Target: a density of 5.23 g/cm³ ± 0.08 g/cm³ for ZnO (zinc blende). Setting varied: share of O replaced by S. Method: PBE in VASP 6.6.1. Runs are available only at 0, 25, 50, 75 and 100 %.

At 0 %, the starting point, the result is 5.45 g/cm³. With the first run at an end of the range and its result too high, the remaining candidates lie on one side. 25 % is run next and gives 5.04 g/cm³. The target of 5.23 g/cm³ lies between the results for the neighbouring settings 0 % and 25 %, but neither is within the tolerance. The closest is 25 %, with 5.04 g/cm³. A straight line between the two results reaches the target at about 13 %.